## The minimum direct gap across films that contain tellurium: finding a match

The task is to find, among 14 films that contain tellurium, a crystal whose minimum direct gap is 2.638 eV to within 0.070 eV. Each candidate is calculated in turn with PBEsol, using VASP. From earlier calculations we know the mean nearest-neighbour distance of each candidate, and these values are collected in the table that follows.

| candidate | crystal structure | film | mean nearest-neighbour distance (Å) |
|---|---|---|---|
| ZnCdTe2(110) | I-42d | 8.9 Å | 2.64 |
| Ag4TeSe(010) | Pc | 4.3 Å | 2.53 |
| CdPbTe2(11-20) | R-3m | 8.8 Å | 2.86 |
| MgZnTe2(11-20) | R3m | 4.4 Å | 2.60 |
| Sn4Pb2Te3Se3(110) | P2/m | 7.6 Å | 2.83 |
| ZnTe(10-10) | – | 11 Å, Te at the surface | 2.58 |
| ZnCd2Te2Se(11-20) | P3m1 | 6.6 Å | 2.60 |
| Sn2PbTe2Se(11-20) | P3m1 | 4.4 Å | 2.85 |
| Zn3Cd2Te2S3(11-20) | R3m | 4.1 Å | 2.35 |
| NaInTeSe(100) | C2/m | 8.0 Å | 2.76 |
| Cd2Hg3Te4Se(100) | Imm2 | 6.8 Å | 2.72 |
| Mg4HgTe5(100) | I-4 | 5.1 Å | 2.71 |
| Mg3HgTe2S2(11-20) | P3m1 | 4.3 Å | 2.48 |
| Hg5Te4S(100) | Imm2 | 6.8 Å | 2.67 |

The choice of candidates is guided by earlier results for films that contain tellurium, in which a larger mean nearest-neighbour distance mostly comes with a smaller minimum direct gap.

1. We begin the search with ZnCdTe2(110), obtaining a minimum direct gap of 1.604 eV.
2. Because the value is below the target, we look for a smaller mean nearest-neighbour distance and take Mg3HgTe2S2(11-20) (2.48 Å). Its result is 2.609 eV.

This crystal is therefore the one we were looking for, and the search ends here.